**Among point defects in crystals that contain arsenic, one crystal with the wanted change in volume per atom**

Which of 9 point defects in crystals that contain arsenic has a change in volume per atom of 1.370 %, within 0.080 %? The change in volume per atom is calculated with PBEsol in the unnamed code, one candidate at a time. Earlier calculations provide the distance to the site's neighbours of each candidate, as listed below.

```
candidate   crystal structure                      defect  mean distance to neighbours (Å)
Ga5As4P                    Cm  Hg-doped, cell of 30 atoms                           2.5704
ZnSnAs2                 I-42d  Pb-doped, cell of 32 atoms                           2.6995
In3AsP2                    Cm                    8.33% Ru                           2.2852
Al5As2P3                I-4m2  Si-doped, cell of 50 atoms                           2.3701
In3AsPN                  P3m1  Te-doped, cell of 54 atoms                           2.7872
Al2CuAsSe2              I-4m2  Br-doped, cell of 30 atoms                           2.6635
AlInAsP                  Pmm2  Se-doped, cell of 32 atoms                           2.6395
Al2GaAs2P                  Cm                    16.7% Te                           2.6751
CdSnAs2                 I-42d  Ag-doped, cell of 32 atoms                           2.5492
```

Among point defects in crystals that contain arsenic, previous calculations indicate that a larger distance to the site's neighbours usually goes with a larger change in volume per atom. This trend informs which candidate to examine next.

1. For Hg-doped Ga5As4P, the first crystal examined, the result is 1.202 %.
2. The last result lies below the target, which points to a crystal with a larger distance to the site's neighbours. Se-doped AlInAsP, at 2.6395 Å, produces 1.337 %.

This crystal fulfils the requirement, and no further candidates need to be examined.